## Maximum zone-centre phonon frequency without LO shift of ZnSe (zinc blende) as a function of biaxial strain in the (001) plane

For ZnSe (zinc blende), we look for the biaxial strain in the (001) plane that gives a maximum zone-centre phonon frequency without LO shift of 347.3 cm⁻¹ within 0.8 cm⁻¹. The maximum zone-centre phonon frequency without LO shift is calculated with Stillinger-Weber, using LAMMPS. Only the following settings can be used in a run: -3, -1.5, 0, +1.5 and +3 %.

The first setting tried is 0 %, which gives 337.8 cm⁻¹. This is too low. One run does not show which direction to go, so a second run is made at +3 %. It gives 332.6 cm⁻¹. The result moved away from the target. So we go to the other side, to −1.5 %, and get 343.2 cm⁻¹. A straight line through the last two runs reaches the target at about −3.2 %. The nearest available setting is −3 %, and it gives 347.7 cm⁻¹. The value is close enough to the target of 347.3 cm⁻¹, so no further run is needed.